At what biaxial strain in the (001) plane does the volume per atom of CrGe (P2_13) reach 13.39 Å³, to within 0.03 Å³? We answer this with calculations using MACE-MPA-0 in MACE. Only the settings -3, -2, -1 and 0 % are open to calculation, and no values in between can be tried.

At 0 %, the starting point, the result is 13.76 Å³. So far the value is too high. Physics gives a clear hint here: stretching a crystal usually gives it more volume. Following that hint, we move to -2 % and obtain 13.40 Å³. This result lies within the tolerance, which completes the search.